The aim here is to find the strain along [001] under uniaxial stress at which CoIrSiGe (P2_1) has a density of 11.488 g/cm³, within 0.006 g/cm³, using PBEsol calculations in VASP 6.6.1. Only the settings -2, -1, 0, +1 and +2 % are available for runs in this workflow.

The search begins with a run at -2 %. The result is 11.540 g/cm³. Because stretching a crystal usually lowers its density and the current value is too high, the workflow selects 0 % as the next setting. It returns 11.487 g/cm³. This meets the target of 11.488 g/cm³ within the tolerance, which concludes the search.